## Searching crystals that contain lead for a given volume per atom

The aim is to find, among 14 crystals that contain lead, a crystal whose volume per atom is 29.540 Å³ to within 1.000 Å³. Candidates were calculated one after another using PET-OMat-S+D3(BJ) in UPET 0.3.1.

For every candidate, the mean atomic mass is known beforehand and given below.

```
candidate    structure  mean atomic mass (u)
HgPb3Se4            Pm                142.26
TiCu2PbSe4         I-4                 87.26
PbBiClO2          Cmcm                 96.73
Cd3PbSe4            Cm                107.54
SrPbAsBr          Pmm2                112.41
SrPbAsI           Pmm2                124.16
Mg5PbTeSe4S         Cm                 67.02
Cd5PbTeSeS4         Cm                 92.01
CaPb2O5           C2/c                 66.81
CdPbTe2            R3m                143.70
SnPbCl6             R3                 67.33
Cd5PbTeS5           Cm                 88.10
ZrAl2PbO6       P4/mmm                 44.84
BaHf2PbO6       P4/mmm                 79.75
```

Within crystals that contain lead, the mean atomic mass and the volume per atom have mostly risen together in earlier results, those with a higher mean atomic mass having a larger volume per atom. The next candidate is chosen accordingly. For TiCu2PbSe4, the first candidate, the calculated volume per atom is 24.546 Å³. To raise the result, a candidate with a higher mean atomic mass is needed. Cd3PbSe4, at 107.54 u, gives 28.773 Å³. With 28.773 Å³, Cd3PbSe4 reaches the target of 29.540 Å³ after two runs.